Finding the pressure that gives TiSi2GeO8 (P3m1) a desired volume per atom

Calculations with LDA in SIESTA 5.4.2 are used to determine the pressure at which TiSi2GeO8 (P3m1) reaches a volume per atom of 19.300 Å³, allowing a deviation of 0.100 Å³. Calculations are available only at 0, 5, 10, 15 and 20 GPa, so the answer can be given only in terms of these settings.

At 5 GPa, the initial run produces 18.645 Å³.

It is established that pressure lowers the volume per atom. As the value found up to this point is too low, the search continued at 0 GPa, where the calculation gave 19.357 Å³. The result is thus within the tolerance, which concludes the search after two runs.